Here we search for the strain along [010] under uniaxial stress that brings the mean nearest-neighbour distance of CuAuSn2 (Pnnm) to 2.7265 Å, to within 0.0004 Å. Each trial is a calculation with PBE in VASP 6.6.1. Only -2, -1, 0, +1 and +2 % are available as settings for the runs, and any answer must be chosen from among them.

The first run is made at 0 % and gives a value of 2.7214 Å. So far the result is too low. With only one point we do not know which way the setting should move, so a second run at +1 % follows, giving 2.7194 Å. If we draw a straight line through the two most recent results, it meets the target near −2.5 %. We therefore run at −2 %, the closest available setting, and get 2.7263 Å. This is close enough to 2.7265 Å to count as a match, so no further runs are needed. In total we made three runs.